For Ca3H2I4 (I4/mmm), we search for the pressure that gives a minimum direct gap of 4.8 eV, with a tolerance of 0.1 eV. The calculations use PBE0@PBE in GPAW. Structure relaxation was done beforehand, using r2SCAN. The settings we are able to run are 0, 1.5, 3 and 6 GPa, and no others.

At 0 GPa, our first calculation gives 5.0 eV.

The first run, at the outermost setting, gave a value that is too high. With that, the search can only move in one direction. Next comes 1.5 GPa, with a result of 4.8 eV. That falls within the tolerance, so the search is finished.